Which of 12 crystals of four elements has an effective electron mass of 0.51 mₑ, within 0.02 mₑ? We calculated the effective electron mass with revPBE in GPAW 26.7.0, one candidate at a time. Earlier calculations provide the minimum direct gap for all candidates, as summarised below.

| candidate | structure | minimum direct gap (eV) |
|---|---|---|
| BaHfAl2O6 | P4/mmm | 2.52 |
| Sr2TiPbO6 | Fm-3m | 1.70 |
| AlGaInP3 | Imm2 | 1.34 |
| ScAlGaN3 | Imm2 | 2.03 |
| LaLuAl2O6 | R32 | 4.92 |
| HfAl2PbO6 | P4/mmm | 2.97 |
| ScAl2GaO6 | R3 | 4.07 |
| MgPbTeSe | R3m | 0.99 |
| YSc2InN4 | P4mm | 0.51 |
| MgPbSeS | R3m | 1.21 |
| MgZn2SeS2 | P3m1 | 1.63 |
| YAlGaN3 | Imm2 | 1.29 |

Earlier results establish a tendency within crystals of four elements: those with a larger minimum direct gap mostly have a larger effective electron mass. The candidates were chosen with this in mind.

The search started with MgZn2SeS2, whose effective electron mass comes out as 0.17 mₑ.

With the value below the target, the search moved to BaHfAl2O6, a crystal with a larger minimum direct gap (2.52 eV), which gives 0.58 mₑ.

Linear estimation from the two most recent results points to a minimum direct gap of about 2.37 eV. Among the remaining crystals, ScAlGaN3, with 2.03 eV, is closest and gave 0.51 mₑ.

This crystal thus satisfies the target of 0.51 mₑ within the tolerance and is the one sought.